### Finding the share of Ge replaced by Sn at which Ge (diamond) reaches the wanted lattice parameter c

The task was to find, by calculation with rVV10 in the unnamed plane-wave code, the share of Ge replaced by Sn at which Ge (diamond) has a lattice parameter c of 6.2360 Å within 0.0400 Å. Keep in mind that we can run it at 0, 25, 50, 75 and 100 %, and at no other setting.

At 25 %, the first calculation gave 6.0483 Å.

That is too low, and from one run alone it isn't clear which way to go, so the second run was at 50 %. It gave 6.2509 Å.

That meets the target within the tolerance, so there was no need to go further. In all, the search used two runs.